I looked for the pressure that gives Mn3PtN (R-3m) a mean nearest-neighbour distance of 2.007 Å, allowing 0.004 Å either way. The calculations use PBEsol in VASP. The available runs cover 0, 4, 8 and 16 GPa and nothing in between.

I start at 0 GPa and get 2.058 Å. At this point the value was too high, and it is known that pressure usually brings the atoms closer together. Following that, I tried 4 GPa, which gave 2.033 Å. Drawing a straight line through the last two results puts the target at about 8.2 GPa. At 8 GPa, the nearest setting I can use, the result is 2.019 Å. The value moved toward the target but not enough, so I try 16 GPa, further along. It gives 1.998 Å. No available setting hits the target of 2.007 Å within the tolerance. It lies between the results of 8 GPa and 16 GPa, which are next to each other. Of these two, 16 GPa comes closest, giving 1.998 Å. By a straight line between them, the target would be reached at about 12.6 GPa.